## Tuning the volume per atom of CaF2 (fluorite) by biaxial strain in the (111) plane

At which biaxial strain in the (111) plane does the volume per atom of CaF2 (fluorite) reach 13.44 Å³, within 0.03 Å³? This was determined by PBEsol calculations in Quantum ESPRESSO. Runs can be carried out at -1, 0, +1 and +2 % and at no other settings.

The search begins at 0 %, where the result is 13.26 Å³. So far the value is too low. It is known that stretching a crystal usually gives it more volume. The search therefore continues with +2 %, and the result is 13.53 Å³. From a linear estimate based on the last two runs, about +1.3 % is expected to give the target. The calculation is therefore run at +1 % and returns 13.39 Å³. The search ends without a setting that satisfies the tolerance. The target, 13.44 Å³, falls between the results for the adjacent settings +1 % and +2 %. Of these, +1 % comes closest, giving 13.39 Å³. Interpolating linearly, the target would be reached at approximately +1.4 %.